Among 8 crystals that contain silicon, we want one with a minimum optical phonon frequency of 58.07 cm⁻¹, give or take 2.00 cm⁻¹. The calculations use MACE-MPA-0 in MACE and treat one candidate per run.

Earlier calculations have already provided the bulk modulus of these candidates. They are listed here.

```
candidate,bulk modulus (GPa)
Zr4PtSi3 (Pm),136.92
Hf2Si2SO7 (Cm),111.53
VSi4C5 (R3m),193.20
Fe3NiSi8 (Pmmm),152.22
ZrTiV4Si12 (P2),179.51
Si5Ge4C (Imm2),70.71
TaW3Si8 (Cmmm),274.45
Er2ZnSi (P4/mmm),76.68
```

To choose the next candidate, the workflow relies on earlier results for crystals that contain silicon: in these, a higher bulk modulus mostly comes with a higher minimum optical phonon frequency.

We start with Hf2Si2SO7, which gives 61.25 cm⁻¹. The target lies below this result, so the search continues with Er2ZnSi, which has a lower bulk modulus of 76.68 GPa. It yields 57.38 cm⁻¹. This is the crystal the search was looking for.